The question is which of 12 crystals that contain palladium has a density of 9.891 g/cm³, within 0.200 g/cm³. The density is calculated with MACE-MPA-0 in MACE 0.3.16, one candidate after the other.

The table lists the mean atomic mass of each candidate. These values are already known.

| candidate | structure | mean atomic mass (u) |
|---|---|---|
| CoPd3SiGe3 | Pm | 78.02 |
| Fe3Co4Pd5 | Pmmm | 77.95 |
| CoPd2PtSi4 | Pm | 72.40 |
| Sr2Pd4BiAs2P | P4mm | 99.07 |
| PdPtAs4 | P-1 | 100.20 |
| Co4PdPt2Ru | P2/m | 104.17 |
| Co2Pd | I4/mcm | 74.76 |
| PdRh3 | Cu3Au type | 103.79 |
| AgHgPd2 | C2/m | 130.32 |
| V3Zn8Pd | P4/mmm | 65.19 |
| Ni2PdSi6 | I4/mmm | 43.59 |
| Pd4Si3Ge | Pm | 72.82 |

In earlier results for crystals that contain palladium, the mean atomic mass and the density mostly rise together. A higher mean atomic mass points to a higher density. This guides the search.

Candidate 1 is Sr2Pd4BiAs2P, with a result of 7.704 g/cm³. This falls short. The next candidate, Co4PdPt2Ru, has a higher mean atomic mass of 104.17 u. Its result is 12.943 g/cm³. This is too high. So a crystal with a lower mean atomic mass is next: PdPtAs4, with 100.20 u. It gives 8.149 g/cm³. Below the target, so we move to a higher mean atomic mass. PdRh3 has 103.79 u and gives 11.931 g/cm³. No crystal was found. The mean atomic mass of the wanted crystal is expected to lie between 100.20 u and 103.79 u, given the results and the rule that guided the search. None of the remaining candidates falls there. The nearest value came from PdPtAs4: 8.149 g/cm³. The search used four runs in total.